We want the mean nearest-neighbour distance of MgZnO2 (Cm) to come to 1.962 Å, within 0.001 Å, and ask which biaxial strain in the (010) plane achieves this. The answer comes from LDA calculations in CP2K. Only the settings -1, 0, +1 and +2 % are open to calculation, and no values in between can be tried.

At 0 %, the starting point, the result is 1.957 Å.

So far the value is too low. Physics gives a clear hint here: stretching a crystal usually moves its atoms apart. Following that hint, we move to +2 % and obtain 1.968 Å.

By a straight-line estimate from the two latest runs, we need about +0.9 %. The closest setting is +1 %, which gives 1.962 Å.

This is within the tolerance, and the search ends here after three runs.